**Finding a crystal with a given density of states near the Fermi level among crystals that contain niobium**

This study searches among 12 crystals that contain niobium for one with a density of states near the Fermi level of 0.444 states/eV per atom, to within 0.040 states/eV per atom, calculating candidates one by one with LDA (VWN) in FLEUR MaX-R8.1. The crystal structures used here had been relaxed beforehand with LDA.

The table below gives the known mean atomic mass of every candidate.

```
candidate              mean atomic mass (u)
NbCrN2 (R-3m)                            43
NbAlN2 (R-3m)                            37
NbNiSi (half-Heusler)                    60
TiNbSi4 (F222)                           42
Nb3CN2 (R32)                             53
SrNbO3 (P4/mbm)                          46
NbAlRu2 (P4/mmm)                         81
TiNbRu4 (F-43m)                          91
NbRuN2 (R-3m)                            55
Nb2W2Mo (I4/mmm)                        130
TiNbCo4 (F-43m)                          63
NbW2CN2 (P-6m2)                          83
```

Earlier results for crystals that contain niobium show that those with a higher mean atomic mass mostly have a higher density of states near the Fermi level. This trend guides the choice of the next candidate.

Starting with TiNbCo4, we obtain 1.453 states/eV per atom. To bring the value down toward the target, we move to a lower mean atomic mass with NbAlN2, whose mean atomic mass is 37 u. Its result is 0.226 states/eV per atom. A straight line through the last two results puts the target at a mean atomic mass of about 42 u. Of the candidates left, TiNbSi4 (42 u) comes nearest, and it gave 0.253 states/eV per atom. The result lies below the target, so the next choice is NbRuN2, with a higher mean atomic mass of 55 u. This gives 0.411 states/eV per atom. This crystal meets the requirement, and the search is complete after four runs.